Finding a crystal with a target formation energy among crystals that contain niobium

The task is to pick out, from 13 crystals that contain niobium, one that has a formation energy of -2.580 eV/atom within 0.080 eV/atom. We calculate the formation energy for a single candidate at a time with PBE, run in Quantum ESPRESSO. The mean nearest-neighbour distance of each candidate is already known from earlier calculations, and the table below lists it.

| candidate | mean nearest-neighbour distance (Å) |
|---|---|
| Nb2IrWO8 (Cmm2) | 2.0008 |
| NbN (zinc blende) | 2.0619 |
| MgNb2SnO8 (Amm2) | 1.9268 |
| ScNbO4 (P2/c) | 1.9510 |
| ZrHf3Nb2N6 (P3m1) | 2.2375 |
| Nb6SiC2N3 (Amm2) | 2.2663 |
| K2TaNbO6 (R3m) | 2.1004 |
| Nb2O5 (Pbam) | 1.8557 |
| ZrNbN2 (P-3m1) | 2.2442 |
| TaNbH2O6 (R3) | 1.5611 |
| Nb2ZnSe6 (P4_2/mnm) | 2.5592 |
| ZrTiNbN3 (Imm2) | 2.1777 |
| NbInO4 (P-4m2) | 2.0320 |

A helpful pattern comes from earlier results for crystals that contain niobium: when the mean nearest-neighbour distance is larger, the formation energy is mostly higher too. We use this to decide where to look.

For ZrTiNbN3, the first candidate, the result is -1.484 eV/atom. This is too high, so we next try a crystal with a smaller mean nearest-neighbour distance: Nb2O5, whose mean nearest-neighbour distance is 1.8557 Å. It gives -2.634 eV/atom. Since this result falls within the tolerance, we have found the crystal that matches -2.580 eV/atom, after two runs.